# A search among crystals of space group Pmma that contain tin for a given density

The search covers 10 crystals of space group Pmma that contain tin, with a density of 5.5 g/cm³, within 0.2 g/cm³, as the aim. One candidate at a time is calculated with r2SCAN in VASP 6.6.1. Each candidate's mean atomic mass, known beforehand, is given below.

| candidate | mean atomic mass (u) |
|---|---|
| SnSiO4 | 35.1 |
| Ag3AuSn4 | 124.4 |
| ZnCdSnO4 | 51.5 |
| Si3Sn | 50.7 |
| GeSn | 95.7 |
| Cu3AuSn4 | 107.8 |
| Ni3AuSn4 | 106.0 |
| HfSnS4 | 70.9 |
| CdHgSn2Se2 | 118.1 |
| SnSb | 120.2 |

The choice is guided by earlier results for crystals of space group Pmma that contain tin, in which the density is mostly higher where the mean atomic mass is higher. First, CdHgSn2Se2 is calculated, giving 7.3 g/cm³. Since the result is too high, GeSn is taken next, with its lower mean atomic mass of 95.7 u. It gives 5.5 g/cm³. The crystal sought is thus found, its value meeting the target of 5.5 g/cm³ within the tolerance.